Matching a target minimum direct gap within crystals that contain bismuth

This entry records a search among 11 crystals that contain bismuth for a minimum direct gap of 1.38 eV, within 0.10 eV. I run r2SCAN in VASP for one candidate at a time. The crystal structures were relaxed beforehand with PBE, not with the method used here. Below are the candidates with their known mean atomic mass.

| candidate | mean atomic mass (u) |
|---|---|
| GaBiO3 (C2/m) | 65.3 |
| TaSi2BiO8 (I-4m2) | 47.8 |
| KZr2BiO6 (Amm2) | 52.7 |
| Ba3BiN (P6_3/mmc) | 127.0 |
| NaBiBr2F2 (P4mm) | 71.6 |
| MgSnBi2O6 (Cm) | 65.7 |
| AgBiO2 (R-3m) | 87.2 |
| TaBiO4 (Cmmm) | 75.7 |
| NaBiO2 (C2/m) | 66.0 |
| NaBiO2 (P2_1/m) | 66.0 |
| LiTl2Bi3Se6 (C2/m) | 126.4 |

In earlier results for crystals that contain bismuth, the mean atomic mass and the minimum direct gap mostly move in opposite directions, with a higher mean atomic mass usually meaning a smaller minimum direct gap. This guides my choice.

The first run, on GaBiO3, gives 2.12 eV.

To bring the value down I go to a higher mean atomic mass: AgBiO2 at 87.2 u gives 1.32 eV.

The result is close enough to 1.38 eV, which makes this the crystal I was after.